**Tuning the mean nearest-neighbour distance of MgHfHg6 (P-6m2) by strain along [0001] under uniaxial stress**

At which strain along [0001] under uniaxial stress does the mean nearest-neighbour distance of MgHfHg6 (P-6m2) reach 2.9766 Å, within 0.0020 Å? Calculations with r2SCAN in VASP answer this. We can run at -2.25, -1.5, -0.75 and 0 %. No other settings are possible.

We start at 0 %. The result is 3.0095 Å.

The current value is too high. The next setting follows from physics, because stretching a crystal usually moves its atoms apart. We choose -0.75 %. It yields 2.9980 Å.

A linear estimate from the last two runs points to about -2.15 %. We run at -2.25 %, the closest setting available. The result is 2.9758 Å.

This is close enough to the target of 2.9766 Å. The search is complete.